Using HSE06@PBE in GPAW, I calculate the minimum direct gap of 13 crystals of space group R-3m that contain phosphorus one by one until one comes to 2.141 eV, within 0.100 eV. The crystal structures come from an earlier relaxation with r2SCAN. The mean atomic mass is known for all candidates. The table below shows it.

```
candidate  mean atomic mass (u)
K4ZnP2                       41
K4CdP2                       47
SrP2C                        40
Li4CdP2                      29
InP                          73
Li4HgP2                      41
CaP2C                        29
NaPF4                        22
Ba2PCl                       85
GaP                          50
K4HgP2                       60
B6P                          14
SrCa2P2O8                    28
```

For crystals of space group R-3m that contain phosphorus, a higher mean atomic mass has mostly gone with a smaller minimum direct gap in earlier results, and this guides my choice. I start with GaP. The calculation gives 1.926 eV. This is too low, so I take a crystal with a lower mean atomic mass next: K4CdP2, whose mean atomic mass is 47 u. It gives 1.550 eV. The result for K4CdP2 moved away from the target, against the rule of thumb, so mean atomic mass is not all that counts. I continue the search. Since the value is too low, I move to SrP2C, whose mean atomic mass is lower at 40 u. The result is 1.619 eV. I need a higher value, so I go to a crystal with a lower mean atomic mass. For Li4CdP2, with 29 u, I get 2.098 eV. This is the crystal I was after, which ends the search.